The aim is to find the thickness of a film with (100) faces at which TaW (Cmmm) has a mean nearest-neighbour distance of 2.738 Å, within 0.001 Å. The runs were made with MACE-MPA-0 in MACE 0.3.16. Only the settings 4.8, 6.4, 8 and 9.6 Å are available for runs.

The result of the first run, at 8 Å, is 2.725 Å. The value is too low, but one run alone does not show the direction. A run at 4.8 Å follows and gives 2.718 Å. The value moved away from the target, so the search turns to 9.6 Å, on the other side, which gives 2.738 Å. This meets the target of 2.738 Å within the tolerance, and no further runs are needed.

The runs described so far are gathered below, listed in the order in which they were performed.

\begin{tabular}{lr}
\hline
thickness (Å) & mean nearest-neighbour distance (Å) \\
\hline
8 & 2.725 \\
4.8 & 2.718 \\
9.6 & 2.738 \\
\hline
\end{tabular}